## Search among crystals of space group Pnma for a given band gap

The aim was to find which of 12 crystals of space group Pnma had a band gap of 2.502 eV, within 0.070 eV. The band gap was calculated with PBE+D3 in CP2K, one candidate at a time.

The mean nearest-neighbour distance of each candidate was known from earlier calculations and is listed in the table below.

| candidate | mean nearest-neighbour distance (Å) |
|---|---|
| LaSi | 2.8184 |
| BiSBr | 2.7760 |
| SrCO3 | 1.5650 |
| In2Se3 | 2.6209 |
| MgGeO3 | 1.9521 |
| Sb2S3 | 2.5720 |
| InSeBr | 2.7106 |
| BiSCl | 2.7398 |
| SbSeBr | 2.7771 |
| Bi2Se3 | 2.8196 |
| InBiO3 | 2.2156 |
| HgO | 2.0686 |

Since earlier results for crystals of space group Pnma had mostly paired a larger mean nearest-neighbour distance with a smaller band gap, this relation was used to pick the next candidate. Calculation began with LaSi, whose band gap came out at 0.000 eV. Since the value was below the target, the search moved to a smaller mean nearest-neighbour distance with MgGeO3, at 1.9521 Å, which gave 2.537 eV. This crystal met the tolerance, and the search stopped after two runs.